## Searching among crystals of three elements for a given bulk modulus

The target is a bulk modulus of 165.74 GPa, within 7.00 GPa, among 11 crystals of three elements. Each candidate is calculated separately with SevenNet-0 in SevenNet 0.13.0. For each candidate, the mean nearest-neighbour distance is known from earlier calculations:

```
candidate  structure  mean nearest-neighbour distance (Å)
Hf6C5N         P-3m1                                2.304
ZrHf3Se8        Pmm2                                2.726
LiCo2Si      Heusler                                2.372
TiCrB3          Cmcm                                1.919
ZnSiO3          Pnma                                1.853
Sc2GeTe4        Cccm                                2.919
ThCs2F6        P-62m                                2.514
MnFe2Ni         Pmmm                                2.483
Al5As4P          I-4                                2.432
TaNbP2          Imm2                                2.527
Ta2Nb4C3          Cm                                2.194
```

In earlier results for crystals of three elements, mean nearest-neighbour distance and bulk modulus mostly move in opposite directions, a larger mean nearest-neighbour distance coming with lower values of bulk modulus. The next candidate is chosen accordingly.

For Ta2Nb4C3, the first candidate, the bulk modulus is 226.79 GPa. This is more than the target, which points toward a larger mean nearest-neighbour distance. Al5As4P, with 2.432 Å, gives 75.37 GPa. A straight line through the last two results puts the target at a mean nearest-neighbour distance of about 2.290 Å. Of the crystals left, Hf6C5N comes nearest (2.304 Å), and it gives 253.24 GPa. A linear estimate from the last two results points to a mean nearest-neighbour distance of about 2.367 Å. The nearest remaining candidate is LiCo2Si, at 2.372 Å, which gives 166.73 GPa. The search therefore ends here with the crystal sought.